**Biaxial strain in the (001) plane and the volume per atom of ZnCuCl4 (P-4m2)**

At which biaxial strain in the (001) plane does the volume per atom of ZnCuCl4 (P-4m2) reach 22.984 Å³, within 0.020 Å³? Calculations with PBE+D3(BJ) in VASP 6.6.1 answer this. We can compute results at -2.25, -1.5, -0.75 and 0 %, and at no other setting.

First, a run at 0 %. It gives 23.359 Å³. The current result is too high. Because stretching a crystal usually gives it more volume, the search turned to -1.5 %, which gave 23.128 Å³. The last two runs suggest, on a straight line, about -2.44 %. So the next run is at -2.25 %, the nearest setting. It gives 22.978 Å³. This matches the target within the tolerance, so the search ends after three runs.

All runs described above are listed here in order.

```
strain (%)  volume per atom (Å³)
0                         23.359
-1.5                      23.128
-2.25                     22.978
```